**Indium-doped crystals screened for a target change in volume per atom**

Task: among 15 indium-doped crystals, find one with a change in volume per atom of 1.4 % ± 0.1 %. Candidates are calculated one by one with PBEsol in VASP 6.6.1. Earlier calculations give the distance to the site's neighbours of all candidates. They are collected in the following table.

```json
[
  {"candidate": "CdPt3", "crystal structure": "Cu3Au type", "defect": "In-doped, cell of 32 atoms", "mean distance to neighbours (Å)": 2.8118},
  {"candidate": "WN", "crystal structure": "P6_3mc", "defect": "In-doped, cell of 32 atoms", "mean distance to neighbours (Å)": 2.3137},
  {"candidate": "Si7Ge", "crystal structure": "R3m", "defect": "In-doped, cell of 32 atoms", "mean distance to neighbours (Å)": 2.5391},
  {"candidate": "MgSiN2", "crystal structure": "P3m1", "defect": "In-doped, cell of 36 atoms", "mean distance to neighbours (Å)": 2.0925},
  {"candidate": "MgBi", "crystal structure": "WC type", "defect": "In-doped, +1% biaxial strain in the (0001) plane, cell of 36 atoms", "mean distance to neighbours (Å)": 3.0558},
  {"candidate": "MgZn5Se3S3", "crystal structure": "P3m1", "defect": "In-doped, cell of 36 atoms", "mean distance to neighbours (Å)": 2.6677},
  {"candidate": "MgSnAs2", "crystal structure": "R3m", "defect": "In-doped, cell of 28 atoms", "mean distance to neighbours (Å)": 2.6265},
  {"candidate": "MgGa2O4", "crystal structure": "Imma", "defect": "In-doped, cell of 28 atoms", "mean distance to neighbours (Å)": 2.1409},
  {"candidate": "Ge3Sn3N8", "crystal structure": "R-3m", "defect": "In-doped, cell of 28 atoms", "mean distance to neighbours (Å)": 2.0985},
  {"candidate": "HgSiN2", "crystal structure": "R3m", "defect": "In-doped, cell of 28 atoms", "mean distance to neighbours (Å)": 2.0425},
  {"candidate": "Pb4Se3S", "crystal structure": "Pm-3m", "defect": "In-doped, cell of 32 atoms", "mean distance to neighbours (Å)": 2.9488},
  {"candidate": "Al5As4P", "crystal structure": "R3m", "defect": "In-doped, cell of 30 atoms", "mean distance to neighbours (Å)": 2.5957},
  {"candidate": "Zn5SeS4", "crystal structure": "R3m", "defect": "In-doped, cell of 40 atoms", "mean distance to neighbours (Å)": 2.6040},
  {"candidate": "Si2GeN4", "crystal structure": "Cc", "defect": "In-doped, cell of 28 atoms", "mean distance to neighbours (Å)": 2.0555},
  {"candidate": "ScAlO3", "crystal structure": "R32", "defect": "In-doped, cell of 40 atoms", "mean distance to neighbours (Å)": 2.1672}
]
```

Earlier results for indium-doped crystals show that those with a larger distance to the site's neighbours mostly have a smaller change in volume per atom. This trend, which holds for indium-doped crystals, was used to guide the choice.

1. The search begins with In-doped Ge3Sn3N8, which gives 3.3 %.
2. This is too high, so a crystal with a larger distance to the site's neighbours is taken next: In-doped Al5As4P, with 2.5957 Å. It gives 1.4 %.

With this result the search ends, since this crystal is the one being looked for.